### Searching crystals that contain aluminium for one with a wanted density

The question was which of 9 crystals that contain aluminium comes to a density of 5.2 g/cm³, within 0.3 g/cm³. I calculated the density one candidate at a time with PET-OMat-S in UPET.

The mean atomic mass was known beforehand for all candidates, and I have listed it in the table below.

| candidate | mean atomic mass (u) |
|---|---|
| AlIn2N3 (Cmc2_1) | 49.8 |
| Al7Sb2As2P3 (P1) | 48.2 |
| ScAlIn2N4 (Cm) | 44.7 |
| AlAgSb4O12 (P2/m) | 45.2 |
| Al3GaIn4As8 (I-4m2) | 75.6 |
| AlGaW6 (Pm-3) | 150.0 |
| TaAlO4 (Cmc2_1) | 45.3 |
| Al3Cu (Cu3Au type) | 36.1 |
| Ta2AlCo8Ir (Cm) | 87.7 |

The choice was guided by earlier results for crystals that contain aluminium, where those with a higher mean atomic mass mostly also have a higher density. For Ta2AlCo8Ir, the first one I calculated, the result was 11.9 g/cm³. That is too high, so next I took a crystal with a lower mean atomic mass: Al3Cu, whose mean atomic mass is 36.1 u. It gave 4.0 g/cm³. On a straight line through the previous two points the target falls at a mean atomic mass of about 43.9 u. Taking the nearest candidate left, ScAlIn2N4 (44.7 u), gave 5.2 g/cm³. That matches 5.2 g/cm³, so this crystal is the one the search was after.